**Finding the biaxial strain in the (010) plane at which BeCd2HgTe4 (Pm) reaches a given band gap**

We wish to determine the biaxial strain in the (010) plane for which BeCd2HgTe4 (Pm) has a band gap of 0.78 eV, allowing a tolerance of 0.01 eV. Each trial is a calculation with AM05, carried out in SIESTA. The geometries were not optimized anew: they had been relaxed beforehand with PBE. The search is restricted to the settings at which runs can be performed, namely -1.5, -0.75, 0, +0.75 and +1.5 %.

The calculation at 0 %, our starting point, gives 0.67 eV. Because the value is too low and its dependence on the setting is not yet known, a second run follows at +0.75 %. It gives 0.60 eV. A linear estimate from the last two results places the target near -1.18 %. We therefore run at -1.5 %, the nearest setting available, and obtain 0.78 eV. The result therefore meets the target within the tolerance. In total, three runs were needed.